## Choosing the strain along [100] under uniaxial stress at which LuAgSe2 (P2_12_12_1) attains a required density

For LuAgSe2 (P2_12_12_1), which strain along [100] under uniaxial stress gives a density of 7.612 g/cm³, within 0.006 g/cm³? We answer this with calculations in UPET 0.3.1, using PET-OMat-S. Runs are possible at -1.2, 0, +1.2 and +2.4 % and at no other settings.

We begin at 0 %, which gives 7.575 g/cm³.

The current value is too low. It is known that stretching a crystal usually lowers its density, so the appropriate next step is -1.2 %, for which the value is 7.613 g/cm³.

This is within the tolerance of the target, and the search is complete.

An interpolation between the runs puts the point of exactly 7.612 g/cm³ at roughly -1.17 %.